Suppose we need the band gap of Zn2TeS (R3m) to be 0.75 eV, within 0.01 eV. Calculations with r2SCAN in GPAW tell us which strain along [0001] under uniaxial stress achieves this. Calculations are available only at the following settings: 0, +0.75, +1.5 and +2.25 %.

A first calculation at 0 % yields 0.82 eV. Starting at the limit of the range, the first run gave too high a value. The remaining settings all lie on one side of it. Of these, +1.5 % comes next. Its run gives 0.75 eV. The result lies within the tolerance of the target value, so no further runs are needed.